### Finding the pressure that gives NaZn2TlF6 (Pmm2) a wanted volume per atom

At which pressure does the volume per atom of NaZn2TlF6 (Pmm2) reach 12.39 Å³, within 0.05 Å³? We answer this with PBEsol calculations in VASP 6.6.1. Keep in mind that runs can be done at 0, 2.5, 5 and 7.5 GPa and nowhere in between.

Start with 0 GPa: the result is 13.40 Å³. The current value is too high. Since pressure lowers the volume per atom, we choose 2.5 GPa, and the result is 13.00 Å³. The step helped but was too short. Continuing to 7.5 GPa gives 12.36 Å³. This is within the tolerance, so the search stops here. Between the runs, exactly 12.39 Å³ would lie at about 7.27 GPa, by interpolation.